## Screening of crystals that contain phosphorus for maximum zone-centre phonon frequency without LO shift

The aim is to find, among 11 crystals that contain phosphorus, one with a maximum zone-centre phonon frequency without LO shift of 955.5 cm⁻¹ to within 10.0 cm⁻¹. Candidates are calculated one after another using PET-MAD-S 1.6+D3(BJ) in UPET 0.3.1. Values of the bulk modulus, taken from earlier calculations, are shown for every candidate in the table.

```
candidate          bulk modulus (GPa)
In6Sb2As3P (Pmm2)               54.55
AlGa3P2N2 (Cm)                 121.07
B2PN (Pmc2_1)                  226.37
In7Sb4P3 (R3m)                  51.69
Al5InP6 (C222)                  79.19
Ga3In2As4P (R3m)                63.16
Al2InAsP2 (P3m1)                71.98
In3SbAsP (Cm)                   55.50
Al2AsP (R3m)                    75.45
Ca2Mg4Bi3P (Cm)                 39.81
Al2Ga5As5P2 (R3m)               71.08
```

Guided by earlier results for crystals that contain phosphorus, in which a higher bulk modulus mostly came with a higher maximum zone-centre phonon frequency without LO shift, the search picks its candidates accordingly.

For the first candidate, Al2AsP, the maximum zone-centre phonon frequency without LO shift comes out as 421.1 cm⁻¹. Too low a result leads to B2PN, a candidate with a higher bulk modulus (226.37 GPa). The calculation gives 952.3 cm⁻¹. The result matches the target of 955.5 cm⁻¹ within the tolerance, so this is the crystal that was looked for.